**Tuning the energy above the undeformed crystal of BaZrO3 (cubic perovskite) by uniaxial strain along z**

My aim in this section is to find the uniaxial strain along z at which BaZrO3 (cubic perovskite) attains an energy above the undeformed crystal of 4.2 meV/atom, to within 0.5 meV/atom. The calculations were done with PBE, using the unnamed plane-wave code. The available data are limited to the settings +0.6, +1.2, +1.8, +2.4 and +3 %.

A first calculation at +0.6 % yields 0.5 meV/atom. It is known that the energy rises as the crystal is deformed further. With the current value too low, this points me towards +1.8 %, where the result is 4.1 meV/atom. The search ends at +1.8 % with 4.1 meV/atom, within tolerance of the target, after two runs.